This search asks which share of I replaced by Cl gives K2Na2I2O (I4/mmm) a band gap of 1.753 eV, to within 0.020 eV. Each step is an r2SCAN calculation in the unnamed plane-wave code. Only the settings 0, 25, 50, 75 and 100 % are available for calculation.

Starting at 100 %, we get 1.627 eV. The search starts at an extreme setting, and the value there is too low. That leaves only one direction to go. Setting 50 % comes next and yields 1.857 eV. A linear estimate places the target around 73 %. We take the nearest setting, 75 %, and obtain 1.751 eV. This one is within the tolerance, and the search finishes.

The following table collects each calculation from the text, in the sequence in which it ran.

| share replaced (%) | band gap (eV) |
|---|---|
| 100 | 1.627 |
| 50 | 1.857 |
| 75 | 1.751 |